Among 11 arsenic-doped crystals, we searched for one with a maximum gap near the Fermi level of 0.36 eV, within 0.04 eV, calculating one candidate at a time with VASP at the PBEsol level.

The distance to the site's neighbours of each candidate is known from earlier calculations and is listed in the following table.

```
candidate    crystal structure                                                                 defect  mean distance to neighbours (Å)
GaP                       R-3m  As-doped, +0.75% biaxial strain in the (0001) plane, cell of 28 atoms                           2.4201
Li5GaTeN2               P4/mmm                                             As-doped, cell of 36 atoms                           2.7771
BaLi2MgP2O8                P-3                                             As-doped, cell of 42 atoms                           1.7075
Sb4Te3Se3                    –                                      As-doped, sheet, cell of 20 atoms                           2.9715
NaInSe2                   R-3m                                             As-doped, cell of 28 atoms                           2.8816
Zn3Se2S                   P3m1                                             As-doped, cell of 24 atoms                           2.3945
Al2GaN3                   P3m1                                             As-doped, cell of 24 atoms                           2.2300
GaAlP2                     R3m   As-doped, +4.5% biaxial strain in the (0001) plane, cell of 28 atoms                           2.4880
Zr2SN2                    C2/m  As-doped, +2.4% biaxial strain in the (11-20) plane, cell of 35 atoms                           3.2115
CdTe                  wurtzite                                             As-doped, cell of 36 atoms                           2.5805
SiC                zinc blende                                             As-doped, cell of 54 atoms                           2.1995
```

For arsenic-doped crystals, earlier results indicate that the maximum gap near the Fermi level is mostly smaller where the distance to the site's neighbours is larger. We use this to guide the choice.

1. We began with As-doped GaP, whose maximum gap near the Fermi level comes out as 0.69 eV.
2. As the result is too high, As-doped CdTe was taken next because of its larger distance to the site's neighbours, 2.5805 Å, and it gives 0.65 eV.
3. The value lies above the target, and the next candidate, As-doped NaInSe2, has a larger distance to the site's neighbours of 2.8816 Å. It yields 0.79 eV.
4. The value for As-doped NaInSe2 departs further from the target, against the expected trend, so the distance to the site's neighbours is evidently not the only factor. With the result above the target, we turned to As-doped Sb4Te3Se3, whose distance to the site's neighbours of 2.9715 Å is larger, and found 0.37 eV.

As this value agrees with 0.36 eV within the tolerance, this is the crystal sought, and the search ends here.